Target: a mean nearest-neighbour distance of 2.587 Å ± 0.005 Å for MgCdS2 (R-3m). The setting varied is pressure, and each run is a PBE+D3(BJ) calculation in GPAW 26.7.0. The available settings are limited to 0, 4, 8 and 12 GPa.

The search begins at 12 GPa, which yields 2.522 Å. It is known that pressure usually brings the atoms closer together. As the value at this point was too low, 4 GPa was chosen next and returned 2.584 Å. That lies close enough to 2.587 Å, and the search stops after two runs.